This entry searches 11 sheets that contain zirconium for one with an ionisation energy of 5.85 eV, within 0.04 eV. Candidates are calculated one by one with PBE+D3(BJ) in GPAW.

The table below gives the band gap of every candidate. These values come from earlier calculations.

| candidate | form | band gap (eV) |
|---|---|---|
| ZrHf3Se3S5 | single layer | 0.638 |
| Zr2HfTiS8 | single layer | 0.792 |
| ZrHfTiS6 | single layer | 0.680 |
| ZrHfSnSe6 | single layer | 0.420 |
| ZrHf2TiS8 | 2 layers | 0.573 |
| ZrMo2O8 | single layer | 3.262 |
| ZrHf2Se4S2 | single layer | 0.594 |
| ZrGeTe4 | 2 layers | 0.450 |
| Zr2TiSe3S3 | 2 layers | 0.162 |
| Zr2Hf2Se3S5 | single layer | 0.619 |
| ZrHfS4 | 2 layers | 1.033 |

Among sheets that contain zirconium, those with a larger band gap mostly have a higher ionisation energy. The search uses this.

Starting with ZrMo2O8 gives an ionisation energy of 8.81 eV.

Above the target. A smaller band gap is needed, so Zr2HfTiS8 comes next, with 0.792 eV. Its result is 6.43 eV.

A straight line through the last two results puts the target at a band gap of about 0.190 eV. Of the candidates left, Zr2TiSe3S3 comes nearest, with 0.162 eV. It gives 5.55 eV.

By a straight line through the two latest results, the target lies near a band gap of 0.377 eV. ZrHfSnSe6 is closest among the rest, at 0.420 eV, and gives 5.72 eV.

Linear estimate: a band gap of about 0.617 eV. Nearest remaining candidate: Zr2Hf2Se3S5, with 0.619 eV. Result: 5.86 eV.

This is the one that was looked for, with the target of 5.85 eV met.